Task: find the pressure at which the change in volume per atom of Li2TaNbO6 (R3) reaches -5.8 %, within 0.3 %. Calculations with PET-MAD-S 1.6 in UPET. Runs are available only at 3, 6, 9 and 12 GPa.

Run 1, at 3 GPa: -3.2 %.
Result of the first run is above the target. That run already sat at the limit of the range, so the search can only move one way. 9 GPa gives -8.0 %.
From a linear fit to the last two runs, target near 6.2 GPa. Closest setting 6 GPa gives -5.8 %.
That meets the tolerance. No further runs needed.